Our target is a mean nearest-neighbour distance of 2.503 Å for W3MoSe8 (Pmm2), with a tolerance of 0.001 Å. The setting we vary is the pressure, and each run uses GFN1-xTB in tblite. Calculations are available only at the following settings: 0, 1.5, 3 and 6 GPa.

The first run, at 3 GPa, gives 2.514 Å.

So far the result is too high, and pressure usually brings the atoms closer together. The search therefore moves to 6 GPa, on the side that corrects this, and obtains 2.503 Å.

Since this is close enough to 2.503 Å, within the tolerance, no further runs are needed. The search took two runs in total.